### Finding the pressure that gives CF4 (C2/c) a chosen lattice parameter b

The aim is to find the pressure that gives CF4 (C2/c) a lattice parameter b of 3.838 Å, to within 0.020 Å. Runs with HSE06+D3 in VASP settle the question. Runs are available only at the following settings: 0, 2, 4, 6 and 8 GPa.

The search starts at 0 GPa, which gives 4.284 Å.

At this point the value is too high. We know that pressure usually shortens the lattice parameters. Following that, the next choice is 4 GPa, and the result is 3.931 Å.

Going the same way a bit further, the run at 6 GPa gives 3.849 Å.

That is within the tolerance, so the search ends here.